### Screening crystals that contain scandium for a target band gap

Using PBE in CP2K, we calculate the band gap of 11 crystals that contain scandium in sequence until one reaches 1.9 eV within 0.1 eV. All structures had been relaxed with PBEsol prior to these calculations. For all candidates, the mean atomic mass is available beforehand:

| candidate | mean atomic mass (u) |
|---|---|
| ScTaAlGa (Pmm2) | 80.65 |
| ScTe (P6_3/mmc) | 86.28 |
| Sc2Al4GaInO12 (P1) | 28.72 |
| Sc2TeSeO (R3m) | 62.50 |
| ScBN2 (P3m1) | 20.95 |
| ScAlN2 (Pmmn) | 24.99 |
| Sc2AlN3 (C2/c) | 26.49 |
| Y2Sc3N5 (I4/mmm) | 38.27 |
| ScAuSn2O6 (Pmm2) | 57.53 |
| Sc3TaO7 (C222_1) | 38.89 |
| LaYSc2O6 (I-42m) | 41.37 |

Earlier results for crystals that contain scandium show that a higher mean atomic mass mostly goes with a smaller band gap, which guides the choice of candidates.

We start with Sc2AlN3, which gives 0.5 eV.

Since the value lies below the target, we choose ScBN2, a crystal with a lower mean atomic mass (20.95 u). It returns 2.0 eV.

This crystal meets the target of 1.9 eV within the tolerance, so the search stops here.